Using VASP with r2SCAN, we searched for the biaxial strain in the (0001) plane that brought the volume per atom of BaTiO3 (R3m) to 13.346 Å³, within a tolerance of 0.020 Å³. Only the settings 0, +0.5, +1 and +1.5 % were available for the calculations.

The first run, at 0 %, gave 12.992 Å³. The result was too low, so the next setting was taken on the side indicated by the relation that stretching a crystal usually gives it more volume. +1 % was then calculated, giving 13.220 Å³. A linear estimate based on the last two runs gave about +1.55 %, and the next calculation was made at the nearest setting, +1.5 %. It gave 13.335 Å³. The target of 13.346 Å³ was thus met within the tolerance, and no further runs were made.